Here's a search through 9 crystals of space group Cmm2 for a mean nearest-neighbour distance of 1.83 Å (tolerance 0.03 Å). Each mean nearest-neighbour distance is a PBE calculation in CP2K 2026.2, done one candidate at a time.

These are the candidates, along with their mean atomic mass, which is already known:

\begin{tabular}{lr}
\hline
candidate & mean atomic mass (u) \\
\hline
TaCu3Se2S2 & 74.2 \\
TiTaWMo & 127.2 \\
ZrCo5RuGe6 & 71.0 \\
Si5Sn2Pb & 73.1 \\
Zr3Ge2PbC2 & 81.3 \\
AlIn3Sb2As2 & 95.6 \\
ZrSi2GeO8 & 29.0 \\
HfSiGeSnO8 & 43.8 \\
Cu3AsSe2S2 & 61.0 \\
\hline
\end{tabular}

For crystals of space group Cmm2, earlier results suggest that those with a higher mean atomic mass mostly have a larger mean nearest-neighbour distance too. That helps narrow down which candidate to try.

The first candidate is Si5Sn2Pb, and its mean nearest-neighbour distance comes out at 2.51 Å. Since the result is above the target, I picked a crystal with a lower mean atomic mass, ZrSi2GeO8 with 29.0 u, and got 1.84 Å. This one meets the target of 1.83 Å, so the search ends here after two runs.